Using PBE in GPAW 26.7.0, we calculate the volume per atom of ZrMo2O8 (C2/c) at several values of the biaxial strain in the (010) plane until it reaches 13.32 Å³, within 0.01 Å³. Calculations are available only at -3, -1.5, 0, +1.5 and +3 %, so the answer has to be chosen from among these settings.

The search opens with a run at 0 %, which gives 13.42 Å³.

The result up to now is too high. It is known that stretching a crystal usually gives it more volume, so the setting should be changed in that sense, and we therefore try -3 %, obtaining 13.29 Å³.

The target now lies between the results at -3 % and 0 %, so the next run is at -1.5 %, between the two. It gives 13.32 Å³.

Since this lies within the tolerance of the target value, we stop here, having made three runs in total.